To find the pressure that brings the lattice parameter c of Si5Ge7 (Cm) to 9.321 Å, within a tolerance of 0.007 Å, a sequence of Tersoff calculations was run with LAMMPS 22 Jul 2025. Only the settings 0, 1, 2 and 3 GPa are accessible to the calculations, which restricts the comparison to these points.

The search begins at 3 GPa, where the result is 9.236 Å.

The result so far was too low, and since pressure usually shortens the lattice parameters, the next run used 2 GPa, which gave 9.269 Å.

A linear estimate based on the two latest runs gives roughly 0.4 GPa, and the calculation at the closest available setting, 0 GPa, returns 9.340 Å.

Linear estimation from the two most recent results places the target near 0.5 GPa. The closest setting on offer is 1 GPa, where the result is 9.303 Å.

The search thus closed without success. Between the adjacent settings 0 GPa and 1 GPa the result passes through the target of 9.321 Å, yet neither of them lies within the tolerance. The nearer is 1 GPa, which gives 9.303 Å, and linear interpolation between the two results points to a setting of about 0.5 GPa.